### Search over biaxial strain in the (11-20) plane for a chosen strain normal to the plane of Ta2W3CN4 (P-6m2)

Target: a strain normal to the plane of -0.56 % for Ta2W3CN4 (P-6m2), within 0.10 %. Calculations with r2SCAN in VASP search over biaxial strain in the (11-20) plane. Runs can be made at -2, -1, +1 and +2 % and at no other settings.

The first run, at -1 %, gives 0.67 %.

The current value is too high. As a crystal that is stretched in a plane usually gets thinner across it, the search steps to +1 % and obtains -0.57 %. That meets the target: at +1 %, the result is -0.57 %, against -0.56 %, after two runs.